### Dependence of the minimum direct gap of K4NaCl5 (R-3m) on the biaxial strain in the (0001) plane and search for a target value

The biaxial strain in the (0001) plane at which the minimum direct gap of K4NaCl5 (R-3m) reaches 4.731 eV, within 0.010 eV, is determined from calculations with PBEsol in VASP 6.6.1. The structures used here were obtained from a previous relaxation with PBE. Only the settings -1.2, 0, +1.2 and +2.4 % could be sampled in the runs.

The search is started at 0 %, which yields 4.799 eV.

With the value too high and the direction of change not yet known, a second setting, +1.2 %, is tried. This gives 4.730 eV. The result therefore agrees with the target of 4.731 eV within the tolerance, so no further runs were made. In total, two runs were required.